Our aim was to locate the share of Al replaced by In at which Al2HgTe4 (I-4) has a density of 6.71 g/cm³, allowing a deviation of 0.04 g/cm³, and we did this through a series of PBEsol+D3 calculations in SIESTA 5.4.2. The set of settings we were able to run comprises 0, 25, 50, 75 and 100 % and nothing else.

We began at 75 % and obtained 6.47 g/cm³. The result lay too low. To learn which way to move, we ran a second calculation at 100 %, giving 6.70 g/cm³. This lies within the tolerance, so the search ended here after two runs.